Among 11 crystals of space group Fddd, we look for a Young's modulus of 88.6 GPa within 10.0 GPa, running PBE calculations in the unnamed plane-wave code for one candidate at a time.

The table shows the volume per atom of every candidate, taken from earlier calculations.

```
candidate	volume per atom (Å³)
LaHO	17.6
YHO	14.2
InHO	12.3
K2Li2GeSe4	27.5
K2Au2GeSe4	29.8
RuB2	9.0
LiAuTe	27.0
Al2Ru	14.0
ZrSi2	16.7
AuHO	11.6
ScHO	11.4
```

The choice follows a trend from earlier results for crystals of space group Fddd: where the volume per atom is larger, the Young's modulus is mostly lower.

1. First we calculate RuB2 and obtain 455.3 GPa.
2. To bring the value down, we take K2Au2GeSe4, a crystal with a larger volume per atom of 29.8 Å³. The result is 17.5 GPa.
3. The linear estimate through the last two points is a volume per atom of 26.4 Å³. The nearest candidate still open is LiAuTe, with 27.0 Å³. The result is 12.5 GPa.
4. This time the rule of thumb fails: LiAuTe moves the result away from the target. We keep in mind that volume per atom is not all that counts and go on. To bring the value up, we take ZrSi2, a crystal with a smaller volume per atom of 16.7 Å³. The result is 236.2 GPa.
5. We are above the target and move to a larger volume per atom: LaHO, at 17.6 Å³, yields 91.1 GPa.

This is the crystal in question, and the search ends after five runs.